We look for the biaxial strain in the (100) plane that brings the in-plane stress of TiTa4WC6 (C2/m) to 7.429 GPa, allowing a tolerance of 2.000 GPa. The calculations use vdW-DF-cx in SIESTA. Since calculations could be done at -2.4, -1.2, +1.2 and +2.4 % only, the question must be answered among these values.

At −1.2 %, the starting point, the result is −7.741 GPa. At present the result is too low. We know that more stretching needs more tensile stress, and this points towards +1.2 %. That setting gives 7.293 GPa. This meets the target: at +1.2 % the result is 7.293 GPa, after two runs in all.